**Finding the volume per atom that gives Ir (fcc) a chosen pressure**

The goal here is to find the volume per atom at which Ir (fcc) has a pressure of -12.4 GPa, within 2.0 GPa. We answer this with RPBE, using VASP. Keep in mind that the settings are fixed in advance. Only 14.105, 14.675, 14.693, 14.743, 15.312, 15.868 and 16.456 Å³ can be used.

As a starting point, we take 14.693 Å³. The result is 0.1 GPa.

To correct a value that is too high, we use the fact that a smaller volume means a higher pressure. This leads to 14.743 Å³, and the run gives 0.0 GPa.

The last step went the right way but not far enough. The next run goes further, to 15.868 Å³, and gives -20.7 GPa.

A straight line through the last two runs reaches the target at about 15.417 Å³. The nearest available setting is 15.312 Å³, which gives -12.5 GPa.

With this result close enough to -12.4 GPa, the search ends after four runs.